**Adjustment of isotropic strain to reach a target shortest interatomic distance in ZnS (zinc blende)**

The aim is to determine at which isotropic strain the shortest interatomic distance of ZnS (zinc blende) reaches 2.320 Å, within 0.004 Å. This is addressed with calculations at the PBE level in the unnamed plane-wave code. Calculations are available only at -3, -2.5, -2, -1.5, -1, -0.5, 0, +0.5, +1, +1.5, +2, +2.5 and +3 %.

The first run, at 0 %, gives 2.357 Å. Because stretching the lattice lengthens the bonds, a value that is too high points to -1 % as the next setting. This run gives 2.334 Å. On a linear estimate from the last two points, the target would be met at about -1.61 %. A run at -1.5 %, the nearest setting available, gives 2.321 Å. This satisfies the tolerance. The search therefore ends, having required three runs in total.